For AlP (zinc blende), the minimum direct gap is to be brought to 0.827 eV, within 0.050 eV, by choosing the thickness of a film with (110) faces. Calculations with r2SCAN in VASP 6.6.1 at different settings settle the question. Here the available settings are 5.8, 9.7, 13.5 and 17.4 Å, and results exist for no others.

The search opens with a run at 17.4 Å, which gives 1.854 eV.
We started at one end of the available settings, and the value there is too high. Only the settings on the opposite side can help, so the next run uses 13.5 Å and yields 1.716 eV.
The value moved the right way but not far enough. A run further on, at 9.7 Å, gives 1.611 eV.
Since the last step helped without reaching the target, we continue in the same direction to 5.8 Å. The result is 0.830 eV.
This meets the target of 0.827 eV within the tolerance, which ends the search.